Share of Al replaced by Ga needed for a chosen lattice parameter a in LiAlO2 (R-3m)

Target: a lattice parameter a of 2.802 Å for LiAlO2 (R-3m), within 0.006 Å. I vary the share of Al replaced by Ga and calculate with PBEsol, using VASP 6.6.1. I can only run the calculation at 0, 33.3, 66.7 and 100 %.

I start at 33.3 %. It gives 2.842 Å. The value is too high, and one run gives no direction. Second run at 66.7 %: 2.880 Å. Further from the target than before. I switch sides and run 0 %, which gives 2.803 Å. That meets the target of 2.802 Å, and I end the search.